# Matching a set formation energy within crystals that contain tin

For 15 crystals that contain tin, the question is which one has a formation energy of −1.07 eV/atom, give or take 0.10 eV/atom. The formation energy of each candidate is calculated in turn with vdW-DF-C09 in SIESTA 5.4.2. For each candidate, the table gives the mean atomic mass, which is known beforehand.

```json
[
  {"candidate": "Cu3Au3Sn2 (Pmm2)", "mean atomic mass (u)": 127.37},
  {"candidate": "CdGe2SnO7 (C2)", "mean atomic mass (u)": 44.40},
  {"candidate": "AuSn4 (Ccce)", "mean atomic mass (u)": 134.36},
  {"candidate": "Sn5Te4S (I4/mmm)", "mean atomic mass (u)": 113.60},
  {"candidate": "TiSn2Se2S4 (C2/m)", "mean atomic mass (u)": 63.50},
  {"candidate": "TiSn (NiAs type)", "mean atomic mass (u)": 83.29},
  {"candidate": "GeSnO2 (I4mm)", "mean atomic mass (u)": 55.83},
  {"candidate": "Ti4AlMo2Sn (R-3m)", "mean atomic mass (u)": 66.13},
  {"candidate": "Cs3Sn2PbBr9 (P-3m1)", "mean atomic mass (u)": 104.17},
  {"candidate": "Ca2TiSnO6 (Fm-3m)", "mean atomic mass (u)": 34.27},
  {"candidate": "ZrHf2SnSe8 (P2/m)", "mean atomic mass (u)": 99.89},
  {"candidate": "InSn4 (Ccce)", "mean atomic mass (u)": 117.93},
  {"candidate": "Sr2SnO4 (I4/mmm)", "mean atomic mass (u)": 51.14},
  {"candidate": "MgSnO2 (P4mm)", "mean atomic mass (u)": 43.75},
  {"candidate": "CaHfSnPbO6 (F-43m)", "mean atomic mass (u)": 64.05}
]
```

For crystals that contain tin, earlier results suggest that the formation energy is mostly higher where the mean atomic mass is higher. Candidates are chosen with this in mind. For Cu3Au3Sn2, the first candidate, the result is 0.00 eV/atom. Too high. The search turns to ZrHf2SnSe8, whose mean atomic mass of 99.89 u is lower, and finds −1.12 eV/atom. This crystal is the one that was looked for, found after two runs.